## Identifying a crystal with the target interlayer binding energy among sheets that contain selenium

The aim is to find, among 12 sheets that contain selenium, a crystal whose interlayer binding energy is within 0.0070 J/m² of 0.1966 J/m². Each candidate is calculated in turn with rev-vdW-DF2 in Quantum ESPRESSO.

Values of layer spacing for all candidates, taken from earlier calculations, are as follows.

| candidate | form | layer spacing (Å) |
|---|---|---|
| WSe2 | turned 180°, Se over W | 6.58 |
| GeSe | turned 180°, Ge over Ge | 4.47 |
| GaSe | parallel, Se over Se | 8.69 |
| MoSeS | parallel, S over Mo | 6.32 |
| SnSeS | turned 180°, Se over Se | 6.00 |
| In2SeS | turned 180°, S over Se | 9.05 |
| MoTeSe | turned 180°, Te over Se | 7.42 |
| GaInSe2 | parallel, Se over Se | 8.94 |
| HfSeS | turned 180°, Se over S | 6.59 |
| MoSe2 | turned 180°, Se over Mo | 6.57 |
| PbSe | turned 180°, Pb over a hollow | 4.41 |
| HgGeSe2 | turned 180°, Se over Se | 8.38 |

For sheets that contain selenium, earlier results indicate that the interlayer binding energy is mostly lower where the layer spacing is larger. This guides the choice.

First, GeSe is calculated, giving 0.2513 J/m². Too high. The next candidate has a larger layer spacing: SnSeS, at 6.00 Å, gives 0.2707 J/m². Contrary to the rule of thumb, the result moved away from the target with SnSeS. Factors other than the layer spacing play a role, and we go on. A larger layer spacing should lower the result, so MoTeSe (7.42 Å) is calculated next, giving 0.2309 J/m². A straight line through the last two results puts the target at a layer spacing of about 8.64 Å. Of those left, GaSe (8.69 Å) comes nearest and gives 0.1585 J/m². A linear estimate from the last two results places the target at a layer spacing of about 8.02 Å. The closest remaining candidate is HgGeSe2, at 8.38 Å, which gives 0.2016 J/m². This crystal matches the target of 0.1966 J/m² within tolerance and is the one sought, found after five runs.